Let me now determine at which biaxial strain in the (0001) plane the density of Sr2Hf7O16 (R-3) equals 9.025 g/cm³ to within 0.010 g/cm³. I calculate it with MACE-MPA-0, running MACE. For this question I work with the settings -2.25, -1.5, -0.75 and 0 % only, because those are the ones at which a run can be done.

At -0.75 % I obtain 8.871 g/cm³. The current result is too low. I use the fact that stretching a crystal usually lowers its density, so -2.25 % is the natural next step. It gives 9.028 g/cm³. This is near enough to 9.025 g/cm³, and the search is finished. Interpolated between the runs, the setting for exactly 9.025 g/cm³ comes to about -2.221 %.